Finding the share of Hf replaced by Zr that gives HfO2 (P4_2/nmc) a chosen density

The aim is to find the share of Hf replaced by Zr at which the density of HfO2 (P4_2/nmc) reaches 10.2 g/cm³, within 0.2 g/cm³. Calculations with PBEsol in Quantum ESPRESSO 7.5 answer this. The search is restricted to 0, 25, 50, 75 and 100 %, since runs are possible at these settings alone.

At 75 %, the result is 7.3 g/cm³. This value is too low. A single run does not show which way to go, so a second run is made at 25 %. It gives 9.5 g/cm³. A linear estimate puts the target at roughly 9 %. The nearest setting, 0 %, gives 10.7 g/cm³. The target of 10.2 g/cm³ lies between the results for 0 % and 25 %. These two settings are neighbours among those available. Neither result lies within the tolerance. The closer of the two is 0 %, with 10.7 g/cm³. A straight line between the two results reaches the target at about 10 %.